Finding the pressure for a target volume per atom in In4SiO8 (C2/m)

At which pressure does the volume per atom of In4SiO8 (C2/m) come to 12.37 Å³, within 0.03 Å³? This is answered with calculations in Quantum ESPRESSO 7.5, using PBEsol. Runs can be carried out at 0, 1.5, 3 and 4.5 GPa and at no other settings.

At 0 GPa, the first run gives 12.86 Å³.
The last value was too high. It is known that pressure lowers the volume per atom. We therefore try 1.5 GPa. With this setting the result is 12.57 Å³.
A straight line through the last two runs reaches the target at about 2.5 GPa. The nearest available setting is 3 GPa. It gives 12.35 Å³.
This value is close enough to 12.37 Å³. The search ends after three runs.